Runs with GFN1-xTB in tblite are used to locate the strain along [11-20] under uniaxial stress at which the density of Si4SnC5 (R3m) equals 4.109 g/cm³, within 0.005 g/cm³. Only the following settings are open for runs: -1.5, 0, +1.5 and +3 %.

First run at 0 %: 4.145 g/cm³. Current value: too high. Since stretching a crystal usually lowers its density, the next setting is +1.5 %. Result: 4.110 g/cm³. That meets the target 4.109 g/cm³ within tolerance. Search stopped after two runs.